This page tracks a search through 12 crystals that contain silicon for a density of 9.4 g/cm³ within 0.2 g/cm³, with each candidate calculated separately in VASP at the PBEsol level. Below, each candidate is shown with its mean atomic mass, known beforehand.

```
candidate          mean atomic mass (u)
TaWSi4 (F222)                     79.52
Ti3NbSi4Ge4 (C2)                  53.28
Ni2PdIrSi4 (Pm)                   66.05
Ge2SiN4 (Pm)                      32.77
PdPt3Si4 (Pmc2_1)                100.50
TaNbW2Si5 (Cm)                    86.88
TiTaSi2 (Immm)                    71.25
ZrTiSi2 (P2/m)                    48.82
NiPd2IrSi2 (P3m1)                 86.65
LaSiO (R-3m)                      61.00
CoPdSi2 (P2_1)                    55.38
PtSi (Pmmn)                      111.58
```

Earlier results for crystals that contain silicon show that those with a higher mean atomic mass mostly have a higher density, and this guides which candidate to try next.

A first calculation for CoPdSi2 gives a density of 7.6 g/cm³.

Below target. The next choice is TiTaSi2, with a higher mean atomic mass of 71.25 u. Its result is 8.0 g/cm³.

Because the result is too low, we choose NiPd2IrSi2 next, whose mean atomic mass of 86.65 u is higher. Its value is 10.4 g/cm³.

Fitting a straight line through the two most recent results gives a mean atomic mass of about 80.23 u, and the nearest remaining candidate, TaWSi4 at 79.52 u, yields 9.5 g/cm³.

This crystal therefore fulfils the search, which ends after four runs.